Calculations with tblite 0.8.0 at the GFN1-xTB level are employed to determine the shear strain between [001] and [100] at which the minimum direct gap of B3PN2 (Imm2) equals 3.68 eV within 0.03 eV. Only the settings 0, +1.5, +3 and +4.5 % are accessible to the calculations, which restricts the comparison to these points.

Starting at 0 %, one obtains 3.88 eV. A value that is too high at the very end of the range leaves only the settings on one side to be tried, and the search accordingly moved to +1.5 %, where the result was 3.86 eV.

Since the change so far is in the right sense but too small, the calculation is repeated further along at +3 % and yields 3.68 eV. As this result falls within the tolerance around the target of 3.68 eV, the search stopped at this point.

The runs described above are collected in the following table in the order in which they were carried out.

| strain (%) | minimum direct gap (eV) |
|---|---|
| 0 | 3.88 |
| 1.5 | 3.86 |
| 3 | 3.68 |